For MgTiO3 (R-3), the elastic constant C13 depends on pressure. Which value gives 111.9 GPa, within 2.0 GPa? PBEsol calculations in VASP 6.6.1 decide. The choice of settings is fixed. Calculations can be done at 0, 2.5, 5 and 7.5 GPa, and at no other values.

We start at 0 GPa. The result is 93.6 GPa.

At the end of the range, the first run gave a value that is too low. That leaves settings on one side only. Next is 2.5 GPa, which gives 102.8 GPa.

Next comes a linear estimate. The last two runs point to about 5.0 GPa. At 5 GPa, the closest setting, the result is 113.2 GPa.

This is within the tolerance. The search ends.